Biaxial strain in the (001) plane as a control on the mean nearest-neighbour distance of AlGa2P3 (I-4m2)

Using PBEsol in VASP, we searched for the biaxial strain in the (001) plane giving a mean nearest-neighbour distance of 2.3763 Å for AlGa2P3 (I-4m2), to within 0.0010 Å. Only the settings 0, +1, +2 and +3 % were accessible to the calculations.

We started at 0 %, which gave 2.3582 Å.

The value was too low. Since stretching a crystal usually moves its atoms apart, the next run used +2 %, which gave 2.3756 Å.

That result lay close enough to the target of 2.3763 Å, so no further runs were made.